## Target density of states near the Fermi level in crystals of three elements

Among 13 crystals of three elements, one with a density of states near the Fermi level of 0.14 states/eV per atom, within 0.01 states/eV per atom, is sought. The density of states near the Fermi level is obtained with PBE+D3 in VASP, one candidate per run. The crystal structures were relaxed with PBE before these calculations. The candidates and their known mean atomic mass are as follows.

\begin{tabular}{lrr}
\hline
candidate & structure & mean atomic mass (u) \\
\hline
GaCuS2 & Pmn2\_1 & 49 \\
Si5GeC2 & Pmm2 & 30 \\
In3Cu2Ag5 & Pm & 101 \\
Ga2AgS4 & I4/mmm & 54 \\
Si4GeC3 & Cm & 28 \\
InAg6Bi & Pmm2 & 121 \\
HgPbO2 & Pmma & 110 \\
CaGa3Si & I4mm & 55 \\
Ag6SnBi & Pmm2 & 122 \\
Ga3AsN2 & I-4m2 & 52 \\
Si2GeC & R3m & 35 \\
MgAlAu2 & P6\_3/mmc & 111 \\
BiSbO4 & P-4m2 & 66 \\
\hline
\end{tabular}

In earlier results for crystals of three elements, the mean atomic mass and the density of states near the Fermi level mostly rise together: a higher mean atomic mass comes with a higher density of states near the Fermi level. This is used to select candidates. HgPbO2 is calculated first and gives 0.23 states/eV per atom. Since the value is above the target, a crystal with a lower mean atomic mass is chosen next. This is In3Cu2Ag5 (101 u), which gives 0.33 states/eV per atom. Contrary to the expected trend, In3Cu2Ag5 moved the value away from the target. The mean atomic mass is therefore not the only factor, and the search goes on. Since the value is above the target, a crystal with a lower mean atomic mass is chosen next. This is CaGa3Si (55 u), which gives 0.27 states/eV per atom. The value exceeds the target, so the search moves to a lower mean atomic mass. Si4GeC3, at 28 u, gives 0.14 states/eV per atom. This crystal meets the target, which ends the search.